# Screening of crystals that contain cadmium by effective electron mass

This section looks for an effective electron mass of 0.37 mₑ, to within 0.03 mₑ, among 15 crystals that contain cadmium. The effective electron mass of each candidate is computed separately with PBEsol in VASP.

Values of the minimum direct gap for all candidates were available from earlier calculations and are collected below.

| candidate | minimum direct gap (eV) |
|---|---|
| MgCd5SeS5 (P3m1) | 0.94 |
| CdPbTe2O6 (Pm) | 1.74 |
| MgCd5Te3Se3 (P3m1) | 0.30 |
| Cd6TeSe5 (Cm) | 0.31 |
| ZnCdC2O6 (R-3) | 4.04 |
| MgCd3Se3S (R3m) | 0.83 |
| Zn3CdSe4 (P-43m) | 0.97 |
| ZnCd3S4 (Pm) | 1.12 |
| ZnBeCd2Se4 (Pmm2) | 1.08 |
| Zn2Cd3Te5 (R3m) | 0.68 |
| Mg2CdSnO4 (Imm2) | 1.70 |
| CdSi2PbO7 (C2) | 1.55 |
| CdSn5O6 (Cm) | 0.90 |
| HfCdAs2O8 (I-4m2) | 3.08 |
| BeCd2HgSe4 (Pmm2) | 0.40 |

Among crystals that contain cadmium, a larger minimum direct gap has mostly gone with a larger effective electron mass in earlier results, and the search uses this as a guide.

The first candidate is MgCd5Te3Se3, with an effective electron mass of 0.06 mₑ. The value is too low, so we turn to ZnCd3S4, whose minimum direct gap is larger at 1.12 eV. Its result is 0.13 mₑ. Joining the last two results by a straight line gives about 3.93 eV as the minimum direct gap for the target. ZnCdC2O6, with 4.04 eV, is nearest among those left and gives 0.71 mₑ. The value is too high, so we turn to HfCdAs2O8, whose minimum direct gap is smaller at 3.08 eV. Its result is 0.36 mₑ. This result lies within the tolerance, so this crystal is the one looked for.